Determination of the strain along [100] under uniaxial stress that gives Ge7Sn (Amm2) a specified density

For Ge7Sn (Amm2), the strain along [100] under uniaxial stress is varied until the calculated density equals 5.425 g/cm³ within 0.005 g/cm³. All runs use PET-OMAD-S in UPET. Only the following settings can be evaluated: -2, -1, 0, +1 and +2 %.

The starting point is 0 %. The result there is 5.369 g/cm³.

At this stage the result is too low. It is known that stretching a crystal usually lowers its density. The search therefore moves to -2 %, where the value is 5.425 g/cm³.

This meets the tolerance, and the search is complete after two runs.